Which thickness of a film with (10-10) faces gives NbN (NiAs type) a surface energy of 2.343 J/m², within 0.002 J/m²? This is found by calculation, with PET-MAD-S 1.6 in UPET. Runs are possible only at 5.2, 7.8, 10.3 and 12.9 Å.

First run at 5.2 Å: the result is 2.235 J/m². The first run used the setting at one end of the range, and its value was too low. Only settings on one side remain, so 10.3 Å is next. It gives 2.346 J/m². With the target between the results at 5.2 Å and 10.3 Å, the run at 7.8 Å comes next and gives 2.342 J/m². This is close enough, and the search ends.